In this section I look among 13 crystals that contain nitrogen for one whose shear modulus is 150 GPa, to within 4 GPa. Each candidate was calculated in turn with PET-OMAD-S, using UPET 0.3.1.

The following table summarises the volume per atom of each candidate, taken from calculations carried out earlier.

| candidate | volume per atom (Å³) |
|---|---|
| YSc2InN4 (Cmme) | 12.321 |
| TiMoN2 (P4/mmm) | 9.572 |
| Zr2MoN3 (P-3m1) | 11.090 |
| YSc2In3N6 (Imm2) | 12.428 |
| Sc3Al2InN6 (P1) | 10.502 |
| YGa4InN6 (Cm) | 12.984 |
| Ta2Nb2CN (P3m1) | 13.467 |
| ScTiCN (R3m) | 10.550 |
| Sc4Al3InN8 (P2/m) | 10.367 |
| Sc2AlGaIn2N6 (Cm) | 13.355 |
| Sc3In2N5 (Immm) | 11.713 |
| MoSiN2 (R-3m) | 8.779 |
| LiCdN (half-Heusler) | 12.454 |

To choose among the candidates, I rely on a trend seen in earlier results for crystals that contain nitrogen: where the volume per atom is larger, the shear modulus is mostly lower. The search starts with LiCdN. Its shear modulus is 30 GPa. Too low. The next choice is therefore MoSiN2, with a smaller volume per atom of 8.779 Å³. Its result is 228 GPa. A straight line through the last two results puts the target at a volume per atom of about 10.227 Å³. Of the remaining candidates, Sc4Al3InN8 comes nearest, at 10.367 Å³, and it gives 150 GPa. Sc4Al3InN8 meets the target of 150 GPa with 150 GPa, after three runs.